Search for a target shear modulus among crystals of space group Amm2

The aim is to find, among 11 crystals of space group Amm2, a crystal whose shear modulus equals 39.8 GPa to within 2.0 GPa. Candidates are evaluated successively by SevenNet-0 calculations with SevenNet 0.13.0.

The mean nearest-neighbour distance of each candidate, known from earlier calculations, is listed below.

```
candidate    mean nearest-neighbour distance (Å)
Ge15C                                     2.3654
Hf3CoPd2Ge3                               2.5652
BaCaLi2Zn2                                2.9954
MgGeSnO5                                  1.9595
MgCd3Se2S2                                2.5631
Hf2VRu3Si3                                2.5264
LiNi3Cu3Sn                                2.5283
AuPd5Sn2                                  2.8053
BaSrHfTiO6                                2.1164
Ti2TaPd3Si3                               2.5293
Co5Pd3                                    2.5026
```

As earlier results for crystals of space group Amm2 show, candidates whose mean nearest-neighbour distance is larger usually have a shear modulus that is lower. The search is steered by this trend.

For the first candidate, AuPd5Sn2, the calculation yields 16.5 GPa.

The result being too low, the search proceeds to Co5Pd3, whose mean nearest-neighbour distance of 2.5026 Å is smaller. It returns 43.2 GPa.

The linear estimate based on the preceding two results gives a mean nearest-neighbour distance of roughly 2.5411 Å. We therefore calculate Ti2TaPd3Si3 (2.5293 Å), the closest remaining candidate, and obtain 38.8 GPa.

This identifies the crystal sought, and no further candidates need to be examined.